Here we search 9 crystals of the WC type for a volume per atom of 18.110 Å³, allowing 0.300 Å³. The calculations use PBE+rVV10L in VASP and treat one candidate at a time. The table below lists the mean atomic mass of each candidate, which is already known.

| candidate | mean atomic mass (u) |
|---|---|
| NbP | 61.94 |
| WP | 107.41 |
| InAg | 111.34 |
| WC | 97.93 |
| MoC | 53.98 |
| MoP | 63.46 |
| TaP | 105.96 |
| VC | 31.48 |
| InNi | 86.76 |

For crystals of the WC type, earlier results suggest a simple trend: the mean atomic mass and the volume per atom tend to rise together, so a higher mean atomic mass mostly means a larger volume per atom. We let this trend guide the search.

We start the search with MoC and obtain 10.336 Å³.

This is too low, so we turn to a crystal with a higher mean atomic mass: WP, whose mean atomic mass is 107.41 u. It gives 14.530 Å³.

That lies below the target, so we look for a higher mean atomic mass. The choice is InAg, whose mean atomic mass is 111.34 u, and the result is 20.809 Å³.

So the search ends without a match. Taking the results so far together with the rule that guided the search, the crystal we want should have a mean atomic mass between 107.41 u and 111.34 u, yet none of the candidates we have not tried falls in that range. The closest we came was InAg, at 20.809 Å³.